**Locating a desired ionisation energy among films that contain oxygen**

I searched 10 films that contain oxygen for an ionisation energy of 8.432 eV within 0.200 eV. The ionisation energy of each candidate was computed individually with optB88-vdW in CP2K. The structures used here had previously been relaxed with PBE. Earlier calculations give the band gap for every candidate, as shown below.

<table>
<tr><th>candidate</th><th>crystal structure</th><th>film</th><th>band gap (eV)</th></tr>
<tr><td>BaSrO2(110)</td><td>P4/mmm</td><td>5.4 Å</td><td>1.565</td></tr>
<tr><td>GeO2(001)</td><td>–</td><td>9 Å, O at the surface</td><td>0.512</td></tr>
<tr><td>TiGe2O6(001)</td><td>C2</td><td>17.6 Å</td><td>3.865</td></tr>
<tr><td>ZrHfO4(100)</td><td>I-4m2</td><td>8.0 Å</td><td>3.992</td></tr>
<tr><td>Na6PbO5(100)</td><td>I4mm</td><td>7.8 Å</td><td>0.145</td></tr>
<tr><td>In2Ge2O7(110)</td><td>C2/m</td><td>10.6 Å</td><td>1.453</td></tr>
<tr><td>SiGeO4(001)</td><td>P2_1</td><td>7.1 Å</td><td>2.713</td></tr>
<tr><td>Cu3AuSO(11-20)</td><td>R3m</td><td>6.6 Å</td><td>0.981</td></tr>
<tr><td>Ta2O5(010)</td><td>Cmmm</td><td>19.7 Å</td><td>0.982</td></tr>
<tr><td>TiWO4(001)</td><td>P2_1/c</td><td>5.0 Å</td><td>0.414</td></tr>
</table>

For films that contain oxygen, earlier results indicate that the ionisation energy is mostly higher where the band gap is larger. I chose the candidates accordingly.

A first calculation for Na6PbO5(100) gave 3.921 eV.

As the result was below the target, the next candidate needed a larger band gap. TiGe2O6(001), with 3.865 eV, gave 8.418 eV.

This crystal is the one that was sought, and the search ended after two runs.